I wanted to find out which of 13 crystals of space group R-3m had an effective electron mass of 0.536 mₑ, within 0.030 mₑ. The candidates were calculated one at a time with PBE in VASP. Earlier calculations had given the band gap for each candidate, as shown in the following table.

| candidate | band gap (eV) |
|---|---|
| Zr5SiN8 | 0.753 |
| SrCN2 | 3.204 |
| Zr3HfO8 | 3.357 |
| LiAgF2 | 1.861 |
| AgHF2 | 1.657 |
| YSc2In2N5 | 1.327 |
| MgAl2N2 | 0.725 |
| Ga3AlN4 | 1.113 |
| NaLiAs2F12 | 4.825 |
| Mg7Te6Se | 0.430 |
| CaZnTe2 | 0.362 |
| Mg6CdS7 | 1.924 |
| PtPbBr6 | 1.099 |

For crystals of space group R-3m, earlier results had shown that a larger band gap mostly went with a larger effective electron mass. The next candidate was chosen with this in mind. First, MgAl2N2 was calculated, giving an effective electron mass of 0.316 mₑ. Since the result was below the target, I moved to a larger band gap and took AgHF2 (1.657 eV). This gave 0.576 mₑ. A linear estimate from the last two results placed the target at a band gap of about 1.514 eV. The nearest candidate left was YSc2In2N5 (1.327 eV), which gave 0.592 mₑ. Contrary to the rule of thumb, the result for YSc2In2N5 was further from the target. So the band gap was not all that counted, and I carried on with the search. To bring the value down, a candidate with a smaller band gap was needed. The choice was PtPbBr6, at 1.099 eV, and its result was 0.521 mₑ. This was the crystal that was being looked for, so the search ended.